Finding the biaxial strain in the (001) plane that gives K2PdCl4 (P4/mmm) the volume per atom we want

We want the biaxial strain in the (001) plane at which the volume per atom of K2PdCl4 (P4/mmm) reaches 29.67 Å³, within 0.04 Å³, and we find it with r2SCAN calculations in VASP 6.6.1. Here the calculations cover -0.75, 0, +0.75 and +1.5 % and no other settings.

The first run, at -0.75 %, gives 28.78 Å³. Right now we are too low. Here the physics helps: stretching a crystal usually gives it more volume. That points us to +0.75 %, which gives 29.37 Å³.

A straight line through the last two runs hits the target at about +1.51 %. The nearest setting we can use is +1.5 %, and it gives 29.67 Å³. This one lands close enough to 29.67 Å³, inside the tolerance, and the search ends.